# Finding the biaxial strain in the (0001) plane that gives KAlMo2O8 (P-3m1) a wanted mean nearest-neighbour distance

Using PBE in VASP 6.6.1, the mean nearest-neighbour distance of KAlMo2O8 (P-3m1) is calculated at several values of the biaxial strain in the (0001) plane until it comes to 1.8759 Å, within 0.0005 Å. Only the following settings can be run: -2.4, -1.2, 0, +1.2 and +2.4 %.

Run 1 is at 0 %. It gives 1.8787 Å. The value so far is too high. Since stretching a crystal usually moves its atoms apart, the next setting should lie on the side that corrects this, so the next run uses −1.2 %. It gives 1.8762 Å. With this, the target 1.8759 Å is met within the tolerance. The search is complete.